## Al2AsP (P3m1): adjusting the strain along [0001] under uniaxial stress to match a given minimum direct gap

In this exercise we ask at which strain along [0001] under uniaxial stress the minimum direct gap of Al2AsP (P3m1) reaches 2.54 eV, within 0.01 eV. We answer it with mBJ calculations in VASP. The structures used here were relaxed beforehand with PBEsol. For this exercise, a calculation can be done at -2.4, -1.6, -0.8 and 0 %, but not in between or beyond these values.

Our first try is at 0 %, and it comes out at 2.64 eV. We began at one end of the range and got a value above the target. The search can only continue in one direction now. Trying -0.8 % gives 2.59 eV. Drawing a straight line through the last two points, we expect the target near -1.60 %. We run the closest setting, -1.6 %, and get 2.54 eV. That is close enough to the target of 2.54 eV, and we can stop.